Of 11 crystals that contain magnesium, the one whose density equals 4.6 g/cm³ to within 0.2 g/cm³ is to be identified. Calculations are done singly, with PBEsol using GPAW.

As a guide, the mean atomic mass of each candidate is tabulated below.

```
candidate              mean atomic mass (u)
Ca2MgCd3Sb4 (Cm)                         93
Mg2AlGaAu4 (P-6m2)                      117
MgCdO2 (Cm)                              42
MgS (wurtzite)                           28
Mg2SiH2O5 (Imm2)                         16
MgAuSb (half-Heusler)                   114
MgHfAl2O6 (R32)                          35
Li2MgSb (P6_3/mmc)                       40
Mg2Cd2Te3S (Pmm2)                        86
Li2MgSnSe3S (Pc)                         53
Mg2TeS (R3m)                             52
```

The choice is guided by a trend seen in earlier results for crystals that contain magnesium: where the mean atomic mass is higher, the density is mostly higher as well.

Starting with MgAuSb, the result was 8.5 g/cm³.

The result exceeds the target. The next candidate is therefore Li2MgSnSe3S, whose mean atomic mass is lower at 53 u. Its result was 3.6 g/cm³.

Too low. Following the rule of thumb, Mg2Cd2Te3S was chosen next for its higher mean atomic mass of 86 u, and it gave 4.6 g/cm³.

The result matches the target of 4.6 g/cm³, so this is the crystal that was looked for. The search took three runs.